The question is which of 9 crystals of space group P6_3/mmc has a band gap of 0.88 eV, within 0.20 eV. The band gap is calculated with r2SCAN+rVV10 in the unnamed code, for one candidate at a time. The table below lists the mean atomic mass of each candidate. These values are already known.

```
candidate  mean atomic mass (u)
WS2                          83
Hf2S                        130
Ni                           59
ZnO                          41
MoTe2                       117
Ge                           73
LaBr2                       100
Be3N2                        11
BaF2                         58
```

For crystals of space group P6_3/mmc, a higher mean atomic mass mostly goes with a smaller band gap. The search uses this as a guide. The search begins with BaF2, which gives 6.55 eV. The result is too high. The next candidate is Hf2S, with a higher mean atomic mass of 130 u. It gives 0.00 eV. A linear estimate from the last two results places the target near a mean atomic mass of 120 u. The closest remaining candidate is MoTe2 (117 u). It gives 0.87 eV. The value is close enough to 0.88 eV. This crystal is therefore the answer.